**Biaxial strain in the (0001) plane as a means to set the volume per atom of MgZnO2 (P3m1)**

Using VASP 6.6.1 with PBEsol, we search for the biaxial strain in the (0001) plane that brings the volume per atom of MgZnO2 (P3m1) to 11.29 Å³ within 0.03 Å³. The accessible settings are restricted to -4.5, -3, -1.5 and 0 %.

We begin at -3 % and obtain 11.50 Å³.

The value is too high. Since stretching a crystal usually gives it more volume, the next setting is -4.5 %, which gives 11.30 Å³.

This is within tolerance, and the search ends.